### Selecting by electron affinity from a set of films that contain copper

Among 11 films that contain copper, one with an electron affinity of 4.989 eV, within 0.060 eV, is to be found. Candidates are calculated one by one with HSE06 in VASP 6.6.1. A relaxation with r2SCAN preceded these calculations and provided the crystal structures.

Before the search, we gather the band gap of each candidate from earlier calculations into a table.

| candidate | crystal structure | film | band gap (eV) |
|---|---|---|---|
| GaCuSe2(110) | I-42d | 7.9 Å | 2.192 |
| Cu2S(001) | P4_32_12 | 5.2 Å | 2.243 |
| InCd2CuS4(100) | I-42m | 5.6 Å | 2.109 |
| SrCuSb(11-20) | P6_3/mmc | 4.5 Å | 1.732 |
| ZnCu2GeSe2S2(110) | Pmn2_1 | 10.0 Å | 2.112 |
| CuPN2(110) | I-42d | 9.3 Å | 2.996 |
| CuInS2(110) | I-42d | 3.9 Å | 2.461 |
| CuI(110) | zinc blende | 8.4 Å | 3.047 |
| AlInCu2O4(10-10) | P-3m1 | 13.3 Å | 1.654 |
| Cu2O(311) | Pn-3m | 7.6 Å | 0.731 |
| CuBiSeO(100) | P4/nmm | 9.7 Å | 0.709 |

For films that contain copper, earlier results suggest that the electron affinity tends to be smaller when the band gap is larger. We let this guide the search. Our first choice is ZnCu2GeSe2S2(110), which gives 3.509 eV. This is too low, so we turn to a crystal with a smaller band gap: Cu2O(311), with 0.731 eV. It gives 4.968 eV. The result fits the target of 4.989 eV, so this is the crystal we wanted. In all, the search took two runs.